Calculations with MACE-MPA-0 in MACE 0.3.16 are used to find the biaxial strain in the (010) plane that brings the volume per atom of Hf2Mo2CN (Cmmm) to 14.52 Å³ within 0.02 Å³. Only the following settings can be evaluated: 0, +1, +2 and +3 %.

An initial run is made at 0 % and gives 14.24 Å³. At this stage the result is too low. It is known that stretching a crystal usually gives it more volume. The search therefore moves to +1 %, where the value is 14.38 Å³. A linear estimate from the last two runs places the target near +2.0 %. The run is therefore made at +2 %, the closest available setting, and gives 14.51 Å³. The result is close enough to the target, and the search stops after three runs.